To find a crystal among 13 crystals of space group P4/nmm with a Debye temperature of 504 K (within 10 K), candidates were calculated one after another at the MACE-MPA-0 level using MACE. Table entries below give the volume per atom of each candidate as known from earlier calculations.

| candidate | volume per atom (Å³) |
|---|---|
| CeAsO | 17.68 |
| In2SeS | 24.57 |
| Cu2AuPdSn2 | 18.05 |
| ZrHfN2 | 11.96 |
| LaTiAlPbO6 | 11.90 |
| NiRu2 | 13.08 |
| TiWSi4 | 13.63 |
| FeRu | 12.76 |
| BaMgGa | 31.66 |
| TaPO5 | 12.25 |
| TaSiSb | 18.29 |
| KLaGeO4 | 14.23 |
| NbMo | 16.84 |

In earlier results for crystals of space group P4/nmm, crystals with a larger volume per atom mostly had a lower Debye temperature, which guides the selection here.

We began with NbMo, whose Debye temperature comes out as 349 K.

Since the result falls short of the target, we moved to a smaller volume per atom and calculated LaTiAlPbO6 (11.90 Å³), obtaining 542 K.

On a linear estimate from the two most recent results, the target corresponds to a volume per atom near 12.87 Å³. The closest remaining candidate is FeRu, at 12.76 Å³. Its result is 493 K.

The value lies below the target, and the next candidate, TaPO5, has a smaller volume per atom of 12.25 Å³. It yields 500 K.

Since this lies within the tolerance, this crystal is the one that was looked for, and four runs were needed in all.